Finding a crystal with a set formation energy among crystals of space group Immm

This search runs through 11 crystals of space group Immm one by one. It stops at a formation energy of -2.54 eV/atom, within 0.07 eV/atom. All calculations use vdW-DF-cx in SIESTA 5.4.2. The table lists the volume per atom for each candidate. The values come from earlier calculations.

```
candidate  volume per atom (Å³)
Hf2NbN3                   11.27
Ge2SnTe3                  28.64
Ag3SF2                    15.76
NbVSi2                    14.32
Hf3GaN2                   14.23
Zr2NbN3                   11.49
Ge2PbTe3                  29.38
NbCr2N3                    9.35
Ti2NbN3                    9.87
PtGe2Te3                  24.34
Mg5Zn2O7                   9.71
```

Among crystals of space group Immm, a larger volume per atom mostly goes with a higher formation energy. Earlier results show this. The choice of candidate follows it. Zr2NbN3 is calculated first. It gives -1.95 eV/atom. The result is too high. Next is Mg5Zn2O7, with a smaller volume per atom (9.71 Å³). It gives -2.54 eV/atom. This crystal meets the target of -2.54 eV/atom. The search stops.